**BaSrCaMgSi2O8 (P3m1): choice of strain along [0001] under uniaxial stress for a target uniaxial stress**

At what strain along [0001] under uniaxial stress does the uniaxial stress of BaSrCaMgSi2O8 (P3m1) reach 5.63 GPa, within 0.60 GPa? Calculations with rigid-ion Morse in LAMMPS 22 Jul 2025 answer this. No setting other than -3, -1.5, +1.5 and +3 % is open for a run.

The first calculation is done at -1.5 %. It gives -3.43 GPa. The value so far is too low. It is known that more stretching needs more tensile stress. The next setting is therefore +3 %. It gives 5.52 GPa. The search ends here, after two runs. The result is within the tolerance.